Using PBEsol in GPAW 26.7.0, we look for the pressure at which RbKBrF (Pmmm) has a mean nearest-neighbour distance of 3.085 Å, give or take 0.004 Å. Only the settings 0, 1, 2 and 3 GPa can be used for runs.

A first run at 0 GPa yields 3.111 Å. So far the result is too high, and pressure usually brings the atoms closer together. The search therefore moves to 1 GPa, on the side that corrects this, and obtains 3.083 Å. That is close enough: 3.083 Å at 1 GPa. The search is finished after two runs. Exactly 3.085 Å would correspond to about 0.93 GPa, interpolated between the runs.